Choosing the share of Te replaced by P at which Sb2Te3 (sheet) attains a required maximum gap near the Fermi level

For Sb2Te3 (sheet), which share of Te replaced by P gives a maximum gap near the Fermi level of 0.675 eV, within 0.003 eV? We answer this with calculations in GPAW, using PBE. Runs are possible at 0, 3.7, 8.33 and 16.67 % and at no other settings.

At 16.67 %, the starting point, the result is 0.747 eV.

With the first setting already at the limit of the range and its result too high, every remaining candidate lies on one side. Next in line is 8.33 %, with a result of 0.733 eV.

We are closer but not yet there. A run further on, at 0 %, yields 0.666 eV.

The results at 0 % and 8.33 % bracket the target. The next run is therefore at 3.7 %, between them, and yields 0.674 eV.

Since this is close enough to 0.675 eV, the search ends at this point.

If we interpolate between the runs, the value of exactly 0.675 eV corresponds to about 3.78 %.

All of the runs set out above are collected in the following table, in the order in which they were made.

```
share replaced (%)  max. gap near the Fermi level (eV)
16.67                                            0.747
8.33                                             0.733
0                                                0.666
3.7                                              0.674
```